### Screening crystals that contain nickel by Fermi velocity

Looking for a Fermi velocity of 7.8 ×10⁵ m/s within 0.2 ×10⁵ m/s among 9 crystals that contain nickel, calculating one candidate at a time with SCAN+rVV10 in VASP.

From earlier calculations we already know the volume per atom for every candidate. Here they are:

```
candidate  structure  volume per atom (Å³)
FeNi          P4/mmm                10.872
NiRh2           Immm                12.481
InNiAuSn        P3m1                18.942
NiO        CsCl type                 8.575
NiAuPdSn        P3m1                17.557
FeNiPd2         P2/m                13.194
NiAuSnSb        P3m1                19.281
FeNiPt2         P2/m                13.188
FeCo2Ni         P2/m                10.773
```

Earlier work on crystals that contain nickel suggests a rule of thumb: where the volume per atom is larger, the Fermi velocity is mostly higher too. We follow it here. We started with FeCo2Ni. Its Fermi velocity comes out at 3.6 ×10⁵ m/s. That falls short. Trying a larger volume per atom with NiAuSnSb (19.281 Å³) gives 7.7 ×10⁵ m/s. This one fits 7.8 ×10⁵ m/s within the tolerance, so the search ends here after two runs.